The search covers 12 crystals that contain silicon and seeks a band gap of 1.920 eV, within 0.100 eV. Each step is one PBEsol calculation in GPAW. All calculations use structures relaxed earlier with r2SCAN. The mean atomic mass of each candidate is already known:

```
candidate,mean atomic mass (u)
SiGe (P-6m2),50.4
SiGeSn2O8 (Immm),38.8
Si2GeN4 (P2_1/m),26.4
Si3Ge3Sn2 (Pm),67.4
LiSiBO4 (I-4),15.7
Si14Ge4SnC (P1),40.7
Ti2V2Si3Ge (Pm),44.3
Zr3Si5C8 (P-4),31.9
ZnCu2SiS4 (Pmn2_1),43.6
PtSi (CsCl type),111.6
Si7Sn (P3m1),39.4
SiC (P3m1),20.0
```

The choice uses a trend from earlier results for crystals that contain silicon: where the mean atomic mass is higher, the band gap is mostly smaller. First candidate: PtSi, with 0.000 eV. The result is below the target. A lower mean atomic mass is needed, so Si3Ge3Sn2 (67.4 u) comes next and gives 0.000 eV. The value falls short of the target, so the choice moves to a lower mean atomic mass. ZnCu2SiS4 (43.6 u) gives 1.262 eV. The last two results give a linear estimate of about 31.2 u for the mean atomic mass. Among the rest, Zr3Si5C8 (31.9 u) is nearest. It gives 0.298 eV. Zr3Si5C8 moved the result away from the target, against the rule of thumb. So mean atomic mass is not all that counts. The search continues. To raise the result, the next crystal has a lower mean atomic mass: SiC, 20.0 u, giving 1.890 eV. With 1.890 eV, SiC meets the target. The search took five runs.